### The mean nearest-neighbour distance of Zn3Al2Ge3N8 (Cmm2) and the biaxial strain in the (001) plane needed to hit the target

The question was what biaxial strain in the (001) plane brings the mean nearest-neighbour distance of Zn3Al2Ge3N8 (Cmm2) to 1.8614 Å, give or take 0.0007 Å. I searched for the answer with PBEsol in Quantum ESPRESSO. Of all the settings, only 0, +0.75, +1.5 and +2.25 % are open to me for runs.

I began with 0 %, which gave 1.8572 Å. The last result was too low, and since stretching a crystal usually moves its atoms apart, +1.5 % was the sensible next setting. That run gave 1.8658 Å. A linear estimate from the two latest runs gives about +0.73 %. The nearest available setting is +0.75 %, and there the result was 1.8614 Å. This is close enough to 1.8614 Å, and the search ended with that run.